NbWMo2Se8 (Pmm2): mean nearest-neighbour distance as a function of biaxial strain in the (010) plane

For NbWMo2Se8 (Pmm2), the biaxial strain in the (010) plane was sought at which the mean nearest-neighbour distance equalled 2.590 Å to within 0.001 Å. The mean nearest-neighbour distance was calculated with rVV10 using the unnamed code. Runs were possible only at the following settings: -1.5, -0.75, 0, +0.75 and +1.5 %.

A first calculation was carried out at 0 % and gave 2.580 Å. The current value was too low, and because stretching a crystal usually moves its atoms apart, the search turned to the side this implied. At +0.75 % the result was 2.585 Å. A straight line through the last two results reached the target at about +1.50 %. The nearest available setting was +1.5 %, which gave 2.590 Å. As this was within the tolerance, the search stopped at that point.